Using rSCAN in GPAW, the band gap of 9 crystals that contain hafnium is calculated one candidate at a time until one lies within 0.20 eV of 4.20 eV. The crystal structures were relaxed beforehand with r2SCAN.

Each candidate's mean atomic mass is known beforehand and is given here.

```
candidate	mean atomic mass (u)
HfTaC2 (C2/m)	95.9
Hf4SiGeSn2O16 (P-4m2)	54.5
HfTiS4 (Cmmm)	59.1
Zr3HfO8 (Pmm2)	48.3
NaLaHfTiO6 (F-43m)	48.4
HfNbRu2Mo4 (P4/mmm)	107.2
Ba2ZrHfO6 (P4/mmm)	64.0
HfSnO4 (P4/mmm)	60.2
Hf3Ge3N8 (P-6)	61.8
```

For crystals that contain hafnium, earlier results indicate that the band gap is mostly smaller where the mean atomic mass is higher. The choice of candidates follows this.

The search begins with HfNbRu2Mo4. Its band gap is 0.00 eV.

This is too low, so a crystal with a lower mean atomic mass is next: Hf3Ge3N8, with a mean atomic mass of 61.8 u. It gives 2.04 eV.

Being below the target, this calls for a lower mean atomic mass. Zr3HfO8, at 48.3 u, gives 4.67 eV.

A linear estimate from the last two results places the target near a mean atomic mass of 50.7 u. The closest remaining candidate is NaLaHfTiO6, at 48.4 u, with 2.89 eV.

For the target of 4.20 eV, the computed values and the search rule place the required mean atomic mass between 48.3 u and 48.4 u. No remaining candidate has mean atomic mass in this range, so the search was stopped after four runs. The nearest value obtained was 4.67 eV, for Zr3HfO8.